# Finding the pressure that gives Ti2Fe4SnC (P4/mmm) the wanted mean nearest-neighbour distance

I want to find the pressure at which Ti2Fe4SnC (P4/mmm) has a mean nearest-neighbour distance of 2.419 Å, to within 0.002 Å. The runs use PBEsol in VASP. For reference, the settings that can be run are 0, 4, 8 and 12 GPa. Values in between cannot be computed directly.

The run at 12 GPa comes out at 2.381 Å. So far the result is too low. It is known that pressure usually brings the atoms closer together. That points to 8 GPa as the next setting, and it gives 2.393 Å. A straight line through the last two runs reaches the target at about -0.7 GPa. The nearest available setting is 0 GPa, which gives 2.419 Å. The target of 2.419 Å is now met within the tolerance, so the search ends after three runs.